The target is a band gap of 4.437 eV for Al2O3 (R3m), with a tolerance of 0.030 eV. The biaxial strain in the (0001) plane is varied, and each setting is calculated with PBE in CP2K 2026.2. Only the values -3, -2, -1 and 0 % can be sampled in the calculations.

A first run at -3 % yields 4.637 eV. Run one used the outermost setting, and the value came out too high. The remaining settings are all on one side. The search moved to -2 %. This run gave 4.438 eV. The value is within the tolerance. No further runs are needed. The search took two runs.